## Strain along [0001] under uniaxial stress as a control parameter for the volume per atom of VSn2 (P6_422)

Calculations at the PET-OMat-S level with UPET 0.3.1 were used to find the strain along [0001] under uniaxial stress for which the volume per atom of VSn2 (P6_422) equals 20.01 Å³ to within 0.02 Å³. The search is limited to the values 0, +1.2, +2.4 and +3.6 %, at which calculations can be performed.

A first run at +1.2 % gave 19.91 Å³.

The value obtained so far was too low. Since stretching a crystal usually gives it more volume, the search moved to +3.6 %, which gave 20.14 Å³.

A linear estimate based on the last two results places the target near +2.2 %. The closest available setting is +2.4 %, at which 20.02 Å³ was obtained.

Agreement within the tolerance was thereby reached after three runs, and the search was ended.

The runs described above are summarized below in chronological order.

| strain (%) | volume per atom (Å³) |
|---|---|
| 1.2 | 19.91 |
| 3.6 | 20.14 |
| 2.4 | 20.02 |